### Finding the share of Y replaced by Ga that gives Y2O3 (R-3c) a set volume per atom

Goal: a volume per atom of 10.790 Å³ ± 0.200 Å³ for Y2O3 (R-3c), by varying the share of Y replaced by Ga. Calculations: PBEsol, VASP 6.6.1. Runs are possible only at 0, 25, 50, 75 and 100 %.

First, at 50 %, the result is 11.233 Å³.

This is too high. To find the direction, a second run at 25 % gives 12.942 Å³.

That went the wrong way, so 75 % is tried instead and gives 10.680 Å³.

This matches 10.790 Å³ within the tolerance. The search ends after three runs.